For V2TeI2O (P4mm), the mean nearest-neighbour distance depends on the pressure. This search finds the pressure that gives a mean nearest-neighbour distance of 2.5398 Å, within 0.0040 Å. The calculations are done with rev-vdW-DF2 in CP2K. Only the settings 0, 2, 4 and 8 GPa are available for runs.

The first run is at 4 GPa. It gives 2.4872 Å.

The value so far is too low. Since pressure usually brings the atoms closer together, the next setting is taken from the side this points to. That setting is 0 GPa. It gives 2.5377 Å. This meets the tolerance. The workflow ends the search.